AlInSbAs (R3m): choosing the share of As replaced by P to reach a given density

This section determines the share of As replaced by P at which AlInSbAs (R3m) has a density of 4.769 g/cm³, to within 0.020 g/cm³, using SevenNet-l3i5+D3(BJ) calculations in SevenNet 0.13.0. Only a fixed set of settings could be run, namely 0, 25, 50, 75 and 100 %.

The starting point was 100 %, where the value came out as 4.447 g/cm³.

Since the first result, taken at the outermost setting, was too low, only one direction was left to explore. The next run used 50 % and returned 4.661 g/cm³.

The last two runs, joined by a straight line, point to about 25 %. I therefore calculated at 25 % and obtained 4.763 g/cm³.

With this value inside the tolerance, I ended the search, having made three runs.

I list the runs here in the order in which they were performed.

```
share replaced (%)  density (g/cm³)
100                           4.447
50                            4.661
25                            4.763
```